This search covers 11 point defects in crystals that contain arsenic. It seeks a maximum gap near the Fermi level of 1.01 eV (tolerance 0.10 eV) and calculates it with r2SCAN in VASP 6.6.1 for one candidate at a time.

For each candidate, the distance to the site's neighbours from earlier calculations is as follows.

| candidate | crystal structure | defect | mean distance to neighbours (Å) |
|---|---|---|---|
| Ga3AgAs2Se2 | P-4m2 | Ca-doped, cell of 32 atoms | 2.81 |
| Ga3AlAs4 | P3m1 | Si-doped, cell of 32 atoms | 2.40 |
| K2SnAs2 | Ibam | Bi-doped, cell of 30 atoms | 2.80 |
| B5As2P3 | Imm2 | 6.67% S | 2.02 |
| In7As4P3 | R3 | Se-doped, cell of 28 atoms | 2.75 |
| Ag3AsSe4 | I-42m | Hg-doped, cell of 32 atoms | 2.69 |
| KNa2AsO4 | I-42m | Sn-doped, cell of 32 atoms | 1.96 |
| ScAsO4 | I4_1/amd | 25% Si | 1.63 |
| Al3Sb2As | P3m1 | Si-doped, cell of 36 atoms | 2.43 |
| InAs | zinc blende | Hf-doped, cell of 54 atoms | 2.60 |
| Al2SbAs | P3m1 | 16.7% Zn | 2.51 |

The choice is guided by earlier results for point defects in crystals that contain arsenic: where the distance to the site's neighbours is larger, the maximum gap near the Fermi level is mostly smaller.

Calculated first, Sn-doped KNa2AsO4 has a maximum gap near the Fermi level of 3.73 eV. The result exceeds the target, so the search moves to a larger distance to the site's neighbours: Hg-doped Ag3AsSe4 (2.69 Å) yields 0.51 eV. Joining the last two results by a straight line points to a distance to the site's neighbours of about 2.58 Å. Among the rest, Hf-doped InAs, at 2.60 Å, is closest. Its result is 0.23 eV. This runs against the rule of thumb: Hf-doped InAs lands further from the target. Distance to the site's neighbours is not the only factor. To bring the value up, Si-doped Ga3AlAs4 follows, whose distance to the site's neighbours of 2.40 Å is smaller. Result: 1.02 eV. That matches the target of 1.01 eV, so this is the crystal sought. The search ends after four runs.